The aim was to find the biaxial strain in its plane that brings the band gap of WS2 (single layer) to 1.87 eV, within 0.03 eV. The calculations used HSE06 in VASP 6.6.1. Before these calculations, the structures were relaxed with PBE, which is a different method. Runs can be performed at -2, -1, 0, +1 and +2 %, and at no other setting.

The initial run at -1 % resulted in 2.46 eV. Since one run alone gives no direction and the value was too high, a second run followed at +1 %. It yielded 2.12 eV. A linear estimate from the last two runs places the target near +2.5 %. We used the nearest available setting, +2 %, and obtained 1.85 eV. This meets the tolerance. In total, the search required three runs.